We look for a crystal with an elastic constant C12 of 77 GPa, within 6 GPa. There are 15 crystals of four elements to choose from. Each candidate is calculated on its own, with SevenNet-l3i5+D3(BJ) in SevenNet. Here is the volume per atom for each candidate, taken from earlier calculations.

| candidate | structure | volume per atom (Å³) |
|---|---|---|
| Cd3Hg4Se3S4 | R3m | 27.220 |
| MgCd3Te2Se2 | P3m1 | 31.207 |
| YSc2In2N5 | R3m | 12.525 |
| LuScI2O2 | P4mm | 21.379 |
| K2CdCl2F2 | P4/mmm | 25.490 |
| Sr2ScTaO6 | P4/mmm | 13.422 |
| Na2Sr2CS | P-6 | 21.077 |
| Hf2SiSnO8 | I-4m2 | 12.020 |
| HfZn2GeO6 | R3 | 10.671 |
| Al2In3As3P2 | R3m | 25.078 |
| AlInCu2O4 | P-3m1 | 11.858 |
| ScAlB2N4 | P-42m | 8.815 |
| K4TaSbO6 | P3 | 17.073 |
| AlGaCu2O4 | P-3m1 | 10.505 |
| RbNaHI | P4mm | 33.184 |

We use a trend from earlier results. In crystals of four elements, a larger volume per atom usually comes with a lower elastic constant C12.

First we calculate LuScI2O2. Its elastic constant C12 is 31 GPa.

The result is too low, so we go to a smaller volume per atom. The next candidate is YSc2In2N5 (volume per atom 12.525 Å³). We get 119 GPa.

A linear estimate from the last two results gives a volume per atom of about 16.751 Å³. Among the crystals left, K4TaSbO6 is nearest, at 17.073 Å³. It gives 37 GPa.

A straight line through the last two results reaches the target at a volume per atom of about 14.854 Å³. The nearest remaining candidate is Sr2ScTaO6, with 13.422 Å³. We get 80 GPa.

This is the crystal we were looking for.